At which strain along [010] under uniaxial stress does the transverse strain of WP2 (C2/m) come to 0.15 %, within 0.03 %? We answer this with calculations using rev-vdW-DF2 in CP2K 2026.2. Only the settings -1.6, -0.8, +0.8 and +1.6 % were available for the calculations.

The first run, at -1.6 %, gives 0.30 %. The value so far is too high. Since a crystal that is stretched in one direction usually shrinks across it, the next setting should lie on the side that corrects this, so we try +0.8 %, which gives -0.14 %. A straight line through the last two runs reaches the target at about -0.78 %. The nearest available setting is -0.8 %, which gives 0.15 %. That is close enough to the target of 0.15 %, and the search stops after three runs.